Finding the pressure at which CaZnTeSe (R3m) has a given lattice parameter a

The task is to find the pressure at which CaZnTeSe (R3m) has a lattice parameter a of 4.0926 Å. A deviation of 0.0070 Å is allowed. Each run is a calculation with PET-MAD-S 1.6, done in UPET. Calculations are available only at 0, 1.5, 3 and 6 GPa.

We start at 0 GPa. The result is 4.1375 Å. We have a value that is too high. It is known that pressure usually shortens the lattice parameters. This points to 3 GPa as the next setting. That run gives 4.0584 Å. Fit a straight line to the last two points. The target falls at about 1.7 GPa. So the next run is at 1.5 GPa. It gives 4.0960 Å. This value is close enough to the target of 4.0926 Å. The search stops here.